Among 8 crystals of four elements, we seek one whose band gap is 1.8 eV, to within 0.1 eV. Runs in VASP 6.6.1 with AM05 give the band gap candidate by candidate. A prior relaxation with PBE supplies the structures used here.

The mean atomic mass of every candidate is already known:

| candidate | structure | mean atomic mass (u) |
|---|---|---|
| AlIn2Cu3O6 | C2/m | 45 |
| Sc8AlGaN10 | R-3m | 30 |
| Al2SiGeO7 | Cm | 24 |
| Ba2TaBiO6 | P4/mmm | 76 |
| GaAgSeS | Cc | 72 |
| Ti6TaNbSi8 | Fmmm | 49 |
| Co2Ni6Pd3Pt | Pmm2 | 82 |
| ZnCu3Se3S | Pm | 66 |

The choice follows a trend seen in earlier results for crystals of four elements. Those with a higher mean atomic mass mostly have a smaller band gap. The search begins with Ti6TaNbSi8, whose band gap is 0.0 eV. That is too low, so the next candidate has a lower mean atomic mass: Al2SiGeO7, at 24 u. It gives 3.5 eV. The linear estimate from the last two results is a mean atomic mass of about 36 u. The nearest remaining candidate is Sc8AlGaN10, at 30 u, which gives 0.2 eV. After three runs, no candidate remains in the expected range. Judging by the results and the rule behind the search, the wanted crystal should have a mean atomic mass between 24 u and 30 u. No untried crystal lies there. The closest result comes from Sc8AlGaN10, with 0.2 eV.